We ask at which biaxial strain in the (0001) plane the mean nearest-neighbour distance of ZnTe (wurtzite) reaches 2.62 Å, within 0.01 Å. We answer this with AM05 calculations in Quantum ESPRESSO. Calculations are available only at -3.6, -2.4, -1.2 and 0 %.

We start at 0 %. This gives 2.64 Å. The current result is too high. It is known that stretching a crystal usually moves its atoms apart. This points to -1.2 %, which yields 2.62 Å. The search is complete after two runs, as this result lies within the tolerance.